Question: at which biaxial strain in the (001) plane does the mean nearest-neighbour distance of TiTaAl6 (P4/mmm) reach 2.7470 Å, within 0.0030 Å? Calculations with PBE in GPAW are used to answer it. Only the settings -1, -0.5, 0, +0.5 and +1 % are accessible to the calculations.

Run 1 is made at 0 %. Result: 2.7218 Å. The current value is too low. Since stretching a crystal usually moves its atoms apart, the next run moves to +0.5 %, which gives 2.7353 Å.

By a linear estimate through the last two points, the target lies at about +0.93 %. The next run uses +1 % and yields 2.7489 Å. That lies within the tolerance, so no further run is needed. Total: three runs.